Screening crystals of space group P2/c for a prescribed mean nearest-neighbour distance

This search goes through 9 crystals of space group P2/c to find a mean nearest-neighbour distance of 2.7335 Å within 0.0300 Å. The calculations use LDA in GPAW, one candidate at a time.

Below, each candidate is listed with its known mean atomic mass.

```
candidate  mean atomic mass (u)
NbGaO4                    37.77
NbInO4                    45.29
ScTaO4                    48.32
ScNbO4                    33.64
SrLaSi4                   56.48
GeSn                      95.67
TiVSi4                    35.19
NbAlO4                    30.65
YTaO4                     55.64
```

The choice of candidates is guided by earlier results for crystals of space group P2/c. In these, the mean nearest-neighbour distance is mostly larger when the mean atomic mass is higher. Candidate 1 is NbAlO4. Its mean nearest-neighbour distance is 1.8704 Å. Since the value is too low, GeSn is taken next for its higher mean atomic mass of 95.67 u. The result is 2.7134 Å. The result agrees with the target of 2.7335 Å within the tolerance. This crystal is the one looked for.